The aim is to find, among 14 crystals that contain tellurium, a crystal whose minimum direct gap is 0.7 eV to within 0.1 eV. Candidates are calculated one after another using PW91 in FLEUR MaX-R8.1. Prior to these calculations, all structures were relaxed using PBE. Known values of mean atomic mass for the candidates are listed in the following table.

```
candidate    structure  mean atomic mass (u)
Pb2TeS           P-4m2                 143.5
Mg2Hg2TeSe3         Cm                 101.8
Mg3Cd5Te8         Amm2                 103.5
Mg2Cd2TeSe3         Cm                  79.7
GeTe         rock salt                 100.1
Ba2CaTeO6         I4/m                  53.8
Mg3Cd5Te8           Pm                 103.5
Ge2TeSe           R-3m                  88.0
TlSbTe2           R-3m                 145.3
MgPbTeSe           R3m                 109.5
SrLi4Te2Br2     P4/mmm                  58.9
MgCdTe2            R3m                  98.0
AlAgTe2          I-42d                  97.5
TlBiTe2           R-3m                 167.1
```

The selection is guided by a trend seen in earlier results for crystals that contain tellurium: those with a higher mean atomic mass tend to have a smaller minimum direct gap. The first candidate is Mg3Cd5Te8 (Amm2), with a minimum direct gap of 1.1 eV. Since the value exceeds the target, the next candidate has a higher mean atomic mass. This is Pb2TeS (143.5 u), which yields 0.7 eV. This is the crystal that was sought, and the search ends here.